# Target density within crystals of two elements

This search goes through 14 crystals of two elements looking for a density of 4.8 g/cm³ (tolerance 0.5 g/cm³). Each candidate is calculated on its own, using PBE in VASP.

Here is the mean atomic mass for every candidate, known before the search:

| candidate | structure | mean atomic mass (u) |
|---|---|---|
| Al3Cl | Cmmm | 29.10 |
| TaN | P-62m | 97.48 |
| SiP7 | P-43m | 30.61 |
| Zr2C | Fmmm | 64.82 |
| Dy3Br | Fm-3m | 141.85 |
| W3Se | Cu3Au type | 157.62 |
| ZrBr3 | P6_3/mcm | 82.73 |
| LiBe4 | P-43m | 8.60 |
| Si3S | I4/mmm | 29.08 |
| MoSi7 | C2 | 36.57 |
| ZrS2 | P6/mmm | 51.78 |
| MoSi6 | Fm-3m | 37.78 |
| B6N | P6mm | 11.27 |
| ReF2 | fluorite | 74.74 |

In earlier results for crystals of two elements, those with a higher mean atomic mass mostly showed a higher density. So we lean on the mean atomic mass when choosing.

Starting with W3Se: 15.8 g/cm³. The last result is above the target, so the search moves to a lower mean atomic mass. ZrS2, with 51.78 u, gives 3.7 g/cm³. From a straight line through the last two results, we'd want a mean atomic mass near 61.40 u. Zr2C comes nearest (64.82 u) and gives 6.4 g/cm³. Search closed after three runs without a hit. Going by the results so far and the rule we used to steer the search, the crystal we want should have a mean atomic mass between 51.78 u and 64.82 u, but none of the remaining candidates falls in that window. The closest was ZrS2, at 3.7 g/cm³.